Aim: find the biaxial strain in the (0001) plane at which MgI2 (CdI2 type) has a maximum zone-centre phonon frequency without LO shift of 87.55 cm⁻¹, within 6.00 cm⁻¹, using CHGNet 0.3.0+D3(BJ) in the chgnet package. Runs are possible only at -1.2, 0, +1.2 and +2.4 %.

At 0 %, the first run gives 164.58 cm⁻¹. The result is too high. To find the direction, a second run is made at +2.4 %, which gives 83.86 cm⁻¹. The target, 87.55 cm⁻¹, is reached within tolerance, so the search ends here after two runs. Exactly 87.55 cm⁻¹ would lie at about +2.29 %, interpolated between runs.